Solution: tuning the volume per atom of Al7Pt4Ir (P2/m) through the pressure

Problem: at which pressure does the volume per atom of Al7Pt4Ir (P2/m) reach 16.098 Å³, within 0.080 Å³? I answer this with PET-OMAD-S calculations in UPET. Runs are only possible at 0, 4, 8 and 16 GPa.

The first run, at 4 GPa, gives 16.464 Å³. With the value too high, I use the fact that pressure lowers the volume per atom and pick 16 GPa next. This gives 15.398 Å³. A straight line through the last two runs reaches the target at about 8.1 GPa. The nearest available setting is 8 GPa, which gives 16.061 Å³. I am now within the tolerance of the target and stop after three runs.